Which of the films with (110) faces has the wanted ionisation energy

The task: among 11 films with (110) faces, find one with an ionisation energy of 6.68 eV, give or take 0.10 eV. Each candidate is calculated separately with PBE, using VASP 6.6.1. Before these calculations, the crystal structures had been relaxed with PBEsol.

The table below lists the band gap of each candidate, known from earlier calculations.

| candidate | crystal structure | film | band gap (eV) |
|---|---|---|---|
| BAs(110) | zinc blende | 6.7 Å | 0.414 |
| InSb(110) | zinc blende | 6.9 Å | 0.153 |
| MgV2O6(110) | C2/m | 9.8 Å | 2.486 |
| Mg2P2O7(110) | C2/m | 15.0 Å | 5.017 |
| GaCuSe2(110) | I-42d | 4.0 Å | 1.878 |
| ScAlGaN3(110) | I4mm | 4.3 Å | 1.270 |
| ZnF2(110) | rutile | 6.7 Å | 3.370 |
| CdTe(110) | zinc blende | 9.2 Å | 1.501 |
| SiTe2(110) | I-42d | 11.1 Å | 0.973 |
| GeS2(110) | I-42d | 9.8 Å | 2.023 |
| ZrTiO4(110) | Pmc2_1 | 10.7 Å | 3.156 |

Earlier results for films with (110) faces show that those with a larger band gap mostly have a higher ionisation energy. We use this to guide the choice.

First up is CdTe(110), with a result of 5.24 eV. Being below the target, the result points to a larger band gap. For ZrTiO4(110) (band gap 3.156 eV), the calculation gave 7.32 eV. From the last two results, a straight line points to a band gap of about 2.647 eV. Among those left, MgV2O6(110) is closest with 2.486 eV. The calculation gives 7.41 eV. Contrary to what we expected, MgV2O6(110) is further from the target. Clearly, more than the band gap matters. Since the result exceeds the target, the next candidate has a smaller band gap. This is GaCuSe2(110) (1.878 eV), which gives 5.55 eV. Using a linear estimate through the last two points, we aim for a band gap of about 2.247 eV. That leads us to GeS2(110), with 2.023 eV, and the result is 6.62 eV. This crystal fits the target, and the search is done.